The search concerns 13 crystals of three elements. The aim is to find one with a density of 6.4 g/cm³ ± 0.3 g/cm³, calculating the candidates one at a time with MACE-MPA-0 in MACE 0.3.16. Listed below is the mean atomic mass, already available, for each candidate.

```
candidate,structure,mean atomic mass (u)
CdSb2O6,P-31m,50.2
Co2AuSn,P4/mmm,108.4
LiAlTe2,I-42d,72.3
MgAg6O4,P6_3mc,66.9
Si9SnC2,P3,33.0
Zn5Hg3S8,P3m1,74.1
Ti3SnO8,C222,32.5
TiGaO3,R3c,33.1
CeClO,P4/nmm,63.9
Fe6Pd5Pt,P4/mmm,88.5
CdTe4S,Pmn2_1,109.1
TmNi2Si2,I4/mmm,68.5
ScRhS,half-Heusler,60.0
```

In earlier results for crystals of three elements, the mean atomic mass and the density mostly rise together: a higher mean atomic mass comes with a higher density. The search uses this.

The search starts with TmNi2Si2, which gives 7.7 g/cm³. The value lies above the target. Next comes CdSb2O6, which has a lower mean atomic mass, namely 50.2 u, and gives 6.2 g/cm³. This is the crystal sought. The search ends after two runs.